Solution sheet: biaxial strain in the (0001) plane and the volume per atom of Ag (P6_3/mmc)

We look for the biaxial strain in the (0001) plane that brings the volume per atom of Ag (P6_3/mmc) to 16.34 Å³. A deviation of 0.05 Å³ is allowed. The method is PBEsol, in the unnamed plane-wave code. Runs are possible only at -4.5, -3, -1.5 and 0 %.

The calculation at −4.5 % comes first. It gives 15.70 Å³. The value so far is too low. We know that stretching a crystal usually gives it more volume. So the next setting is −1.5 %. It gives 16.35 Å³. This is within the tolerance. The search ends. Exactly 16.34 Å³ would follow at about −1.55 %, by interpolation between the runs.